Selecting from crystals of space group P3m1 that contain sulfur by their formation energy

The aim is to find, among 14 crystals of space group P3m1 that contain sulfur, a crystal whose formation energy is -0.625 eV/atom within 0.030 eV/atom. We calculate one candidate after another, using LDA in Quantum ESPRESSO. Earlier calculations provide the volume per atom of every candidate. We collect them in the following table.

| candidate | volume per atom (Å³) |
|---|---|
| NbWSeS3 | 18.16 |
| Hg6SeS5 | 25.18 |
| Pb3TeSeS | 28.12 |
| PtSeS | 17.77 |
| Ga4TeSeS2 | 23.10 |
| ZnHgTeS | 25.73 |
| WMoTeS3 | 18.60 |
| HfMoTeS3 | 19.86 |
| Pt2Se3S | 18.47 |
| Cd6SeS5 | 24.51 |
| TaMoTeS3 | 18.83 |
| HgPbSeS | 29.92 |
| Zn2CdS3 | 20.25 |
| GeSeS | 20.02 |

Within crystals of space group P3m1 that contain sulfur, earlier results show the volumes per atom and formation energies mostly rising together, with a larger volume per atom usually meaning a higher formation energy. This is what guides our choice.

The first candidate is HgPbSeS, and its formation energy comes out as -0.215 eV/atom. That is too high, so next comes a crystal with a smaller volume per atom: Cd6SeS5, whose volume per atom is 24.51 Å³. It gives -0.645 eV/atom. So this is the crystal in question, and no further candidates need to be checked.